We search 11 crystals of space group C2/m for a density of 7.0 g/cm³. The tolerance is 0.2 g/cm³. Candidates are calculated one at a time with SevenNet-0 in SevenNet. Each candidate's mean atomic mass is known in advance, as follows:

```
candidate  mean atomic mass (u)
SiSn3O8                      43
LuGaO3                       59
Al8Co3                       36
Cu4SiSnO8                    38
Sc3Ga2N5                     34
Zr2Hf3N5                     79
TaNb3C2N2                    64
Zr3Ti2N5                     44
Zr3Hf2O10                    53
Ti5Cr2N7                     32
NaLiSc2O4                    23
```

Earlier results on crystals of space group C2/m help here. Where the mean atomic mass is higher, the density is mostly higher. The next candidate is chosen on this basis. First candidate: TaNb3C2N2, with a density of 9.5 g/cm³. Above the target, so we move to a lower mean atomic mass. Zr3Ti2N5 (44 u) yields 6.4 g/cm³. Below the target, so we move to a higher mean atomic mass. Zr3Hf2O10 (53 u) yields 7.8 g/cm³. The search ends here without a match. From the results so far and the rule that guided the search, the wanted crystal should have a mean atomic mass between 44 u and 53 u. None of the untried candidates has a mean atomic mass in that range. The closest result was that of Zr3Ti2N5, at 6.4 g/cm³.